### InAlN2 (R-3m): band gap controlled by biaxial strain in the (0001) plane

The band gap of InAlN2 (R-3m) is to be brought to 1.892 eV, within 0.020 eV, by varying the biaxial strain in the (0001) plane. Each run is an LDA calculation in FLEUR. All calculations use structures relaxed earlier with PBEsol. Runs are possible only at the following settings: -1, 0, +1 and +2 %.

At +2 % the first run gives 1.577 eV. An extreme setting was tried first, and its value is too low. The search therefore moves to the remaining side, starting with 0 %, which yields 1.824 eV.

A straight line through the last two runs reaches the target at about −0.6 %. The nearest available setting is −1 %, which gives 1.881 eV. That is within the tolerance. The search stops here, after three runs.